### Search for the biaxial strain in the (0001) plane at which Na3LiS4 (P-3m1) reaches a given strain normal to the plane

At which biaxial strain in the (0001) plane does the strain normal to the plane of Na3LiS4 (P-3m1) reach −0.4 %, within 0.1 %? Calculations with LDA in VASP 6.6.1 answer this. Only the settings -2.4, -1.2, +1.2 and +2.4 % are available for runs.

A first run at +2.4 % yields −0.8 %.

The value is too low, and a crystal that is stretched in a plane usually gets thinner across it. The next setting is therefore +1.2 %, with a result of −0.4 %.

The tolerance is met, which completes the search after two runs.